### Tuning the effective electron mass of LaCuO2 (R-3m) through the biaxial strain in the (11-20) plane

We want to find the biaxial strain in the (11-20) plane at which the effective electron mass of LaCuO2 (R-3m) reaches 0.691 mₑ, within 0.008 mₑ. To answer this, we run r2SCAN calculations in the unnamed code. The settings open to us are limited to -3, -1.5, 0, +1.5 and +3 %, so only these can be considered.

Our starting point is +3 %. There the result is 0.821 mₑ. Too high at the first, end-of-range setting. That leaves settings on one side only. The next, +1.5 %, gives 0.779 mₑ. If we draw a straight line through the last two results, it meets the target near -1.6 %. We therefore run at -1.5 %, the closest available setting, and obtain 0.696 mₑ. This value is close enough to the target, so the search is finished.